The aim is to determine the share of Zr replaced by Ta for which Zr3Au (Pm-3n) attains a mean nearest-neighbour distance of 2.8053 Å, within a tolerance of 0.0070 Å. The calculations are carried out in VASP with PBEsol. Calculations are available only at the following settings: 0, 33.3, 66.7, 83.3 and 100 %.

Starting at 83.3 %, the value obtained is 2.6811 Å. As the result falls short of the target and the direction of change is not yet known, a further run follows at 100 %, giving 2.6646 Å.

As the last step increased the distance from the target, the direction is reversed and a run at 66.7 % follows. It yields 2.6991 Å. The last step moved the value in the right direction but not far enough, so the next run is made further on, at 0 %. It gives 2.8055 Å. With this result inside the tolerance, the search is complete after four runs.